Transverse speed of sound among crystals that contain phosphorus

Which of 15 crystals that contain phosphorus has a transverse speed of sound of 2.443 km/s, within 0.080 km/s? The transverse speed of sound is calculated with r2SCAN in the unnamed code, one candidate at a time.

Each candidate's mean atomic mass is already available. The table shows it:

```
candidate     structure  mean atomic mass (u)
Al2B4Sb2As3P         Cm                  49.7
In4As3P           P-43m                  89.4
Ga6Sb3As2P         P3m1                  80.4
GaInSbP             R3m                  84.3
In4Sb3P           P-43m                 106.9
Ga3As2P            P3m1                  65.0
Mo2AsP            P-6m2                  74.4
In4P3N            P-43m                  70.8
Al4As3P            Amm2                  45.5
AlGaSbP          P222_1                  62.4
Ga5AsP4             I-4                  54.7
In3BAs2P2           R3m                  70.9
Al5AsP3N           Imm2                  31.7
AlIn2AsP2          P3m1                  65.6
Al5AsP4             I-4                  33.4
```

Earlier work on crystals that contain phosphorus links mean atomic mass to transverse speed of sound. A higher mean atomic mass mostly comes with a lower transverse speed of sound. The choice of candidates follows this.

The first candidate is Ga6Sb3As2P. Its transverse speed of sound comes out at 2.713 km/s. This is too high. The next candidate should have a higher mean atomic mass. GaInSbP, at 84.3 u, gives 2.585 km/s. Above target. We move to a higher mean atomic mass and calculate In4As3P, at 89.4 u. This gives 2.376 km/s. This is within the tolerance. The search is complete.